The task: find the share of Se replaced by S that gives Se (Pm-3m) a mean nearest-neighbour distance of 2.832 Å, within 0.010 Å. We calculate with PET-OMat-S in UPET 0.3.1. The runs exist for 0, 25, 75 and 100 %, and for no other settings.

The first run, at 75 %, gives 2.653 Å. This is below the target. We do not yet know the direction, so a second run at 100 % follows. It yields 2.583 Å.

The linear estimate from the last two runs is about 11 %. The nearest setting we can use is 0 %. The result is 2.835 Å. That is close enough to 2.832 Å, and we stop here after three runs.